Goal: find the biaxial strain in the (0001) plane that brings the volume per atom of NbWSe2S2 (P3m1) to 18.410 Å³, give or take 0.040 Å³. Method: PBE+D3(BJ), code: VASP 6.6.1. Only -2.4, -1.6, -0.8 and 0 % are available as settings for a run.

Our first setting is -0.8 %. It gives 18.915 Å³.

Our last value was too high, and since stretching a crystal usually gives it more volume, we know where to look next. The run at -2.4 % gives 18.403 Å³. That is within the tolerance, so the search ends here.